Density of states near the Fermi level of crystals that contain hafnium: selection of a candidate

The aim is to find which of 10 crystals that contain hafnium has a density of states near the Fermi level of 0.348 states/eV per atom, within 0.030 states/eV per atom. The density of states near the Fermi level is calculated for one candidate at a time with WC in Elk. The calculations used crystal structures relaxed with r2SCAN.

The following table gives the known mean atomic mass of every candidate.

```
candidate    structure  mean atomic mass (u)
HfNbCN             R3m                  74.4
HfSi              Cmmm                 103.3
Ba2HfRuO6       P4/mmm                  65.0
HfTa3Si2Ge2         Pm                 115.3
HfZn3Ga3          R-3m                  83.4
HfW          CsCl type                 181.2
HfInCu2        Heusler                 105.1
Hf2TeN2          P-3m1                 102.5
ZrHf           WC type                 134.9
HfMo2C3          P-3m1                  67.7
```

For crystals that contain hafnium, earlier results indicate that the density of states near the Fermi level is mostly higher when the mean atomic mass is higher. This rule guided the next choice.

Hf2TeN2 is calculated first. Its density of states near the Fermi level is 0.120 states/eV per atom. Too low a value calls for a higher mean atomic mass. The next candidate, HfTa3Si2Ge2 with 115.3 u, gives 0.544 states/eV per atom. A straight line through the last two results puts the target at a mean atomic mass of about 109.4 u. Of the crystals left, HfInCu2 comes nearest, at 105.1 u, and gives 0.329 states/eV per atom. The search ends here, as this crystal fits the target. In total, three runs were made.